At what strain along [010] under uniaxial stress does the minimum direct gap of Al3GaP4 (Cm) reach 2.562 eV, to within 0.020 eV? We answer this with calculations using TASK in GPAW 26.7.0. It should be borne in mind that the atomic positions and cell shapes come from a prior relaxation with PBEsol. The calculations can be carried out only at the following settings: 0, +1.2, +2.4 and +3.6 %.

A first calculation at 0 % yields 2.652 eV. The opening run, at an extreme setting, gave too high a value. That leaves settings on a single side. Next is +2.4 %, with a result of 2.444 eV.

A straight line through the last two runs reaches the target at about +1.0 %. The nearest available setting is +1.2 %, which gives 2.556 eV. The value is now close enough to 2.562 eV, and no further runs are needed.

For reference, the following table gathers every run made in this exercise, in the order performed.

| strain (%) | minimum direct gap (eV) |
|---|---|
| 0 | 2.652 |
| 2.4 | 2.444 |
| 1.2 | 2.556 |